I had 10 point defects in crystals that contain nitrogen and wanted one with a change in volume per atom of 2.37 %, give or take 0.20 %. Using r2SCAN+D4 in the unnamed code, I calculated the change in volume per atom for one candidate after another. For each candidate, the distance to the site's neighbours is known from earlier calculations. Here are the values.

```
candidate   crystal structure                      defect  mean distance to neighbours (Å)
SiN2                     Pa-3  Cl-doped, cell of 48 atoms                             2.09
Zn3N2                    Ia-3   C-doped, cell of 40 atoms                             2.07
BaCuN                    C2/c   O-doped, cell of 36 atoms                             1.87
Al2GaInN4                  Cm   S-doped, cell of 32 atoms                             2.29
Ga6PN5                     Cm                       20% C                             1.96
CuBC4N4                 P-43m  Ga-doped, cell of 40 atoms                             1.86
AlGa3In2N6               P3m1   O-doped, cell of 36 atoms                             2.05
AlN                  wurtzite  Cd-doped, cell of 72 atoms                             2.15
BN                   wurtzite  Cl-doped, cell of 72 atoms                             1.85
Li4HN                  I4_1/a  Si-doped, cell of 60 atoms                             2.43
```

In earlier results for point defects in crystals that contain nitrogen, a larger distance to the site's neighbours is mostly paired with a larger change in volume per atom. I used that pattern to decide which candidate to try.

1. I began with Ga6PN5 with 20% C and got 0.97 %.
2. The value is too low, so the next candidate has a larger distance to the site's neighbours: Cl-doped SiN2, at 2.09 Å, giving 2.47 %.

This crystal fits the target of 2.37 %, and I stopped there after two runs.